## Setting biaxial strain in the (001) plane so that CaLa2S4 (I-42d) has the wanted band gap

Question: at which biaxial strain in the (001) plane does the band gap of CaLa2S4 (I-42d) reach 2.006 eV, within 0.010 eV? Answered with PBEsol calculations in the unnamed plane-wave code. The available settings are -2, -1, 0, +1 and +2 %, and no runs can be made at other values.

Starting at 0 %, the result is 1.925 eV. The value is below the target, and the direction is not yet known. Second run at -2 % gives 1.795 eV. From a linear estimate, the target lies at about +1.2 %. Running the nearest setting, +1 %: 1.972 eV. The last two points put the target near +1.6 % on a straight line. Run at +2 %, the nearest available, gives 2.003 eV. That is near enough to 2.006 eV, so the search ends after four runs.